At which biaxial strain in the (110) plane does the mean nearest-neighbour distance of LaAgPbSb (P4/nmm) come to 3.1116 Å, within 0.0020 Å? This was determined from PBE calculations in VASP. Apart from 0, +1.5, +3 and +4.5 %, no settings are accessible to the runs.

At 0 %, a value of 3.1434 Å is obtained. The first run was made at an extreme of the available settings, and its result was too high. Only settings on one side therefore remain, so +3 % was tried next. This gave 3.1197 Å.

A straight line through the last two runs reaches the target at about +4.0 %. The nearest available setting is +4.5 %, which gives 3.1104 Å. This meets the target: at +4.5 %, 3.1104 Å is obtained, after three runs in total.